Searching crystals that contain molybdenum for a given formation energy

Problem: from 9 crystals that contain molybdenum, find a crystal with a formation energy of −0.2036 eV/atom (tolerance 0.0300 eV/atom). The formation energy is computed with PBE+D3(BJ) in the unnamed plane-wave code for one candidate at a time. The mean atomic mass of each candidate is already known and listed below.

| candidate | structure | mean atomic mass (u) |
|---|---|---|
| ReW2MoS8 | Pm | 76 |
| NbW2MoTe8 | Pm | 131 |
| Hf2WMoSe3S5 | Pm | 86 |
| Mo3Se2S4 | Cm | 64 |
| WMoO4 | Cm | 57 |
| W3MoTe7Se | Pm | 135 |
| WMo3S8 | P-6m2 | 61 |
| WMoSe4 | C2/m | 99 |
| WMoTe2Se2 | P-6m2 | 115 |

The choice is guided by a trend seen in earlier results for crystals that contain molybdenum: where the mean atomic mass is higher, the formation energy is mostly higher.

The search begins with W3MoTe7Se, and the result is −0.1516 eV/atom. This is too high, so a crystal with a lower mean atomic mass is taken next: NbW2MoTe8, with 131 u. It gives −0.2141 eV/atom. With a result this close to −0.2036 eV/atom, this crystal is the one looked for, and the search is complete.